# Finding the strain along [010] under uniaxial stress at which Bi3Se4Br (C2/m) has a desired transverse strain

The aim was to find the strain along [010] under uniaxial stress at which Bi3Se4Br (C2/m) attained a transverse strain of 0.557 % within 0.060 %. Calculations were performed with SevenNet-l3i5+D3(BJ) in SevenNet 0.13.0. Only the settings -1.6, -0.8, +0.8 and +1.6 % were available for the calculations.

We started at +1.6 % and obtained -0.564 %. The result was too low, so the next setting was taken on the side indicated by the relation that a crystal that is stretched in one direction usually shrinks across it. -0.8 % was then calculated, giving 0.288 %.

A linear estimate based on the last two runs gave about -1.56 %, and the next calculation was made at the nearest setting, -1.6 %. It gave 0.575 %. With this value within the tolerance, the search ended.